The task is to find, among 15 crystals that contain nitrogen, a crystal whose longitudinal speed of sound is 6.8 km/s to within 0.2 km/s. Each candidate is calculated separately using tblite 0.8.0 with GFN1-xTB. For every candidate I already have the mean atomic mass, given in this table.

```
candidate,structure,mean atomic mass (u)
AlGa4As4N,I-4m2,61.96
AlGa5As5N,Pm,63.68
V5CN4,I4/m,32.27
HfSi5N8,R-3m,30.78
B3PN2,Cmc2_1,15.24
In4AsN3,P-43m,72.03
Ti4MoN3,P6_3/mmc,41.18
Al4In4P7N,Cm,49.88
ScGa4InN6,Cm,43.56
Si4GePbN8,I-4,36.02
HfSi5N8,Pm,30.78
Ti2CN,P4/mmm,30.44
AlB4As4N,R3m,38.39
B3As2N,Cmc2_1,32.71
B2AsN,P-4m2,27.64
```

For crystals that contain nitrogen, the longitudinal speed of sound is mostly lower where the mean atomic mass is higher, according to earlier results. This guided my choice. I started with AlGa4As4N. Its longitudinal speed of sound comes out as 4.6 km/s. The value is below the target. I therefore chose ScGa4InN6, with its lower mean atomic mass of 43.56 u, and got 5.1 km/s. The value is too low. So the next pick is B3As2N, whose mean atomic mass is lower, at 32.71 u. It gives 9.2 km/s. Drawing a straight line through the two latest results suggests a mean atomic mass of roughly 39.06 u. The closest remaining crystal is AlB4As4N, at 38.39 u, which yields 7.5 km/s. From a linear estimate over the last two runs, the mean atomic mass should be about 40.73 u. The closest remaining candidate is Ti4MoN3 at 41.18 u, which gives 6.9 km/s. This crystal is the one that matches the target of 6.8 km/s, so the search is complete.